**Picking one of the crystals that contain selenium by its Debye temperature**

The task is to find a crystal with a Debye temperature of 170.0 K among 12 crystals that contain selenium. A result within 5.0 K counts. We run Stillinger-Weber in LAMMPS, one candidate at a time. Each candidate's mean atomic mass is known in advance. The table gives it:

| candidate | structure | mean atomic mass (u) |
|---|---|---|
| Zn6Se5S | Cm | 68.27 |
| Zn5Hg2Te6Se | Imm2 | 112.33 |
| Zn3CdTe3Se | P3m1 | 96.29 |
| Hg2TeSe | R3m | 151.94 |
| Zn3Cd2Te4Se | R3m | 101.03 |
| Zn3Cd2HgTe3Se3 | P31m | 103.44 |
| Hg5TeSe2S2 | C222 | 135.26 |
| ZnCdHg3Te4Se | Cm | 136.89 |
| Zn3CdTe2SeS | Amm2 | 84.35 |
| Cd4HgSe5 | P6_3mc | 104.51 |
| Hg5Te4Se | I-4m2 | 159.23 |
| Zn6TeSe3S2 | C2 | 68.41 |

We can use a trend seen in crystals that contain selenium. Those with a higher mean atomic mass mostly have a lower Debye temperature.

We start with Zn6TeSe3S2. The result is 303.2 K. Since the value exceeds the target, the next candidate should have a higher mean atomic mass. This is Hg2TeSe, at 151.94 u, which yields 149.4 K. A linear estimate gives a mean atomic mass of about 140.75 u. We choose ZnCdHg3Te4Se, whose mean atomic mass of 136.89 u is the closest remaining. The calculation gives 164.5 K. Draw a straight line through the last two results. It puts the target at a mean atomic mass of about 131.41 u. Of the candidates left, Hg5TeSe2S2 comes nearest, at 135.26 u. It gives 170.8 K. That is our crystal. In total we made four runs.